Calculations with GFN1-xTB in tblite are used to find at which strain along [001] under uniaxial stress the mean nearest-neighbour distance of B2PN (P-4m2) equals 1.7598 Å, within 0.0006 Å. Calculations are available only at 0, +1.5, +3 and +4.5 %.

The first run, at 0 %, gives 1.7476 Å. The value found up to this point is too low. Stretching a crystal usually moves its atoms apart, so the search moves to +3 %, where the result is 1.7555 Å.

A straight line through the last two runs reaches the target at about +4.6 %. The nearest available setting is +4.5 %, which gives 1.7602 Å. The result is within the tolerance, and with that the search is complete after three runs.

All the runs described above are collected in the following table, in the order they were carried out.

| strain (%) | mean nearest-neighbour distance (Å) |
|---|---|
| 0 | 1.7476 |
| 3 | 1.7555 |
| 4.5 | 1.7602 |